**Candidates for a given formation energy among crystals of space group Imma that contain copper**

It is to be found which of 15 crystals of space group Imma that contain copper reaches a formation energy of -0.39 eV/atom to within 0.06 eV/atom. For this, PBEsol calculations in GPAW 26.7.0 are run on one candidate at a time.

Known values of the mean atomic mass are available for every candidate, as listed here.

<table>
<tr><th>candidate</th><th>mean atomic mass (u)</th></tr>
<tr><td>Al2CuS2O2</td><td>30.52</td></tr>
<tr><td>CoCu</td><td>61.24</td></tr>
<tr><td>InCu</td><td>89.18</td></tr>
<tr><td>YCu2</td><td>72.00</td></tr>
<tr><td>NbCoCu</td><td>71.80</td></tr>
<tr><td>MgCuAg</td><td>65.24</td></tr>
<tr><td>ZrAlCu</td><td>60.58</td></tr>
<tr><td>InCuAg</td><td>95.41</td></tr>
<tr><td>AlCuRu</td><td>63.87</td></tr>
<tr><td>CuAgHg</td><td>124.00</td></tr>
<tr><td>AlCuSnO4</td><td>39.03</td></tr>
<tr><td>AlCuAg</td><td>66.13</td></tr>
<tr><td>InCuSnO4</td><td>51.58</td></tr>
<tr><td>Cu4SiGe</td><td>59.15</td></tr>
<tr><td>CdCuAg</td><td>94.61</td></tr>
</table>

For crystals of space group Imma that contain copper, it is known from earlier results that a higher mean atomic mass mostly goes with a higher formation energy. Candidates are chosen with this in mind. A first calculation was made for Al2CuS2O2, giving -1.47 eV/atom. The value is too low. The search moves to a higher mean atomic mass. For NbCoCu, with 71.80 u, the result is -0.01 eV/atom. A straight line through the last two results puts the target at a mean atomic mass of about 61.06 u. Of the remaining candidates, CoCu comes nearest (61.24 u), and it gave 0.16 eV/atom. With CoCu, the result moved in the wrong direction, contrary to the rule of thumb. The mean atomic mass alone is evidently not decisive, and the search was carried on. Since the result was too high, AlCuSnO4 was chosen next for its lower mean atomic mass of 39.03 u. A value of -1.68 eV/atom was obtained. Drawing a straight line through the last two results gives a mean atomic mass of about 54.60 u for the target. Among those left, InCuSnO4 (51.58 u) is nearest, and it yielded -1.23 eV/atom. To bring the result up, a candidate with a higher mean atomic mass is needed. The next calculation is for ZrAlCu, with a mean atomic mass of 60.58 u, and gives -0.41 eV/atom. The result matches the target, -0.39 eV/atom, and this crystal is accepted. The search is completed after six runs.